**Search over share of N replaced by C for a target volume per atom in ScN (rock salt)**

The task was to find the share of N replaced by C at which the volume per atom of ScN (rock salt) reached 12.3 Å³, within 0.1 Å³. This was determined with MACE-MPA-0 calculations in MACE. The available runs covered 0, 25, 50, 75 and 100 %, and nothing in between or beyond.

A first calculation at 0 % returned 11.5 Å³. The initial setting was at one end of the range, and the result was too low. All remaining candidates lay on one side of it. The next run used 25 % and gave 12.0 Å³.

A straight line through the last two runs reached the target at about 40 %. The nearest available setting was 50 %, which gave 12.3 Å³. This satisfied the target value, 12.3 Å³, within the tolerance. The search was stopped after three runs.

The runs described above are listed below in the order in which they were carried out.

```json
[
  {"share replaced (%)": 0, "volume per atom (Å³)": 11.5},
  {"share replaced (%)": 25, "volume per atom (Å³)": 12.0},
  {"share replaced (%)": 50, "volume per atom (Å³)": 12.3}
]
```